**Finding the pressure that gives LaAl2 (cubic Laves) its wanted volume per atom**

At which pressure does the volume per atom of LaAl2 (cubic Laves) reach 21.962 Å³, within 0.080 Å³? Calculations with r2SCAN in VASP answer this. Only the settings 0, 1.5, 3, 4.5 and 6 GPa are available for a run, and the search stays within them.

Starting at 6 GPa, we find 20.774 Å³. The current result is too low. Since pressure lowers the volume per atom, the next run moves to 4.5 GPa, which gives 21.118 Å³.

A linear estimate gives about 0.8 GPa. Since 1.5 GPa is the nearest available setting, we run it and get 21.910 Å³. This lies within the tolerance, so the search stops after three runs.